Searching crystals that contain gallium for a target band gap

We calculate the band gap of 12 crystals that contain gallium with PBEsol in Quantum ESPRESSO 7.5, one candidate at a time, until one comes within 0.1 eV of 2.0 eV. The table below lists the formation energy of each candidate, taken from earlier calculations.

```
candidate           formation energy (eV/atom)
GaAgO2 (P6_3/mmc)                      -1.3011
Al2Ga2SbAs3 (Pm)                       -0.2975
Mn3Ga2Co3N2 (Pmmm)                     -0.3297
Al3GaSe6 (R3)                          -0.7038
CaGaGeH (P3m1)                         -0.4910
GaIn7N8 (Pmm2)                         -0.0836
Ga2InN3 (R3)                           -0.3735
Sc2GaInN4 (Pmm2)                       -0.9997
AlGa2BN4 (Pm)                          -0.8124
GaInTe2 (I4/mcm)                       -0.2639
Ga4InSb5 (Cm)                          -0.1065
Mg2GaIn3O8 (R-3m)                      -2.0082
```

For crystals that contain gallium, earlier calculations suggest that as formation energy rises, band gap tends to fall. The choice of the next candidate follows this trend. Our first calculation is for GaIn7N8, with a result of 0.0 eV. Since we fell short, the next choice is GaAgO2, with a lower formation energy of -1.3011 eV/atom. Its result is 0.7 eV. We need to go up, so we try Mg2GaIn3O8, whose formation energy of -2.0082 eV/atom is lower. The calculation gives 2.0 eV. That matches 2.0 eV within the tolerance, so this crystal is the one, found after three runs.